# Picking one of the films that contain nitrogen by its ionisation energy

The goal is an ionisation energy of 5.72 eV, within 0.06 eV. The candidates are 10 films that contain nitrogen. We calculate them one after the other with r2SCAN+D4, using the unnamed plane-wave code.

Earlier calculations give the mean nearest-neighbour distance of each candidate. The table lists them.

| candidate | crystal structure | film | mean nearest-neighbour distance (Å) |
|---|---|---|---|
| AlN(11-20) | wurtzite | 6.3 Å | 1.81 |
| Ga5AsP3N(100) | Imm2 | 5.6 Å | 2.22 |
| Sr2NF(001) | Fd-3m | 7.9 Å | 2.54 |
| InAlN2(11-20) | R-3m | 9.2 Å | 2.01 |
| CsCN(010) | Amm2 | 11.5 Å | 1.87 |
| Ga3AlN4(010) | C2/m | 7.5 Å | 1.99 |
| Si3N4(0001) | P6_3/m | 5.8 Å | 1.65 |
| Zn2GaNO2(100) | Cmc2_1 | 4.8 Å | 1.89 |
| In3P2N(11-20) | P3m1 | 7.9 Å | 2.31 |
| Al2BN3(100) | Cmc2_1 | 8.9 Å | 1.68 |

This rule holds for films that contain nitrogen in earlier results: if the mean nearest-neighbour distance is larger, the ionisation energy is mostly lower. It guides the search. For AlN(11-20), the first candidate, the ionisation energy is 6.01 eV. The result is too high, so we go to a larger mean nearest-neighbour distance. The next candidate is Zn2GaNO2(100) (mean nearest-neighbour distance 1.89 Å). We get 5.54 eV. From the last two points, a straight line suggests a mean nearest-neighbour distance near 1.86 Å. We take CsCN(010), which has 1.87 Å. The result is 6.01 eV. The search ends here without a match. From the results so far and the search rule, the wanted crystal should have a mean nearest-neighbour distance between 1.87 Å and 1.89 Å. No untried candidate lies in that range. The closest result was for Zn2GaNO2(100), with 5.54 eV.